A search of films that contain cadmium for a given ionisation energy

Calculations with PBEsol in the unnamed code are used to search 10 films that contain cadmium for one with an ionisation energy of 7.84 eV, within 0.05 eV. Only one candidate is calculated at a time.

The table below lists the mean nearest-neighbour distance of the candidates, taken from earlier calculations.

| candidate | crystal structure | film | mean nearest-neighbour distance (Å) |
|---|---|---|---|
| Zn2CdHg2Te5(010) | Imm2 | 6.7 Å | 2.6871 |
| Cd5SeS4(11-20) | R3m | 4.2 Å | 2.4559 |
| ZnBe2CdTe3Se(010) | Cm | 6.2 Å | 2.3709 |
| Cd4Se3S(010) | Cm | 4.3 Å | 2.5049 |
| MgZn2CdS4(11-20) | P3m1 | 5.9 Å | 2.3113 |
| MgCdSeS(11-20) | P3m1 | 16.7 Å | 2.4750 |
| CdF2(110) | fluorite | 3.8 Å | 2.2183 |
| CdPbSeS(11-20) | R3m | 8.3 Å | 2.5921 |
| NaCdSb(010) | Pnma | 9.4 Å | 2.9227 |
| Cd4HgTe5(100) | I-4 | 15.4 Å | 2.7456 |

The selection is guided by earlier results for films that contain cadmium, in which a larger mean nearest-neighbour distance mostly accompanies a lower ionisation energy.

For MgZn2CdS4(11-20), taken first, the ionisation energy comes out as 6.12 eV.

Since the result falls short of the target, the next candidate should have a smaller mean nearest-neighbour distance. CdF2(110) is chosen (2.2183 Å), and 7.84 eV is obtained.

This crystal is therefore the one sought, and the search is ended.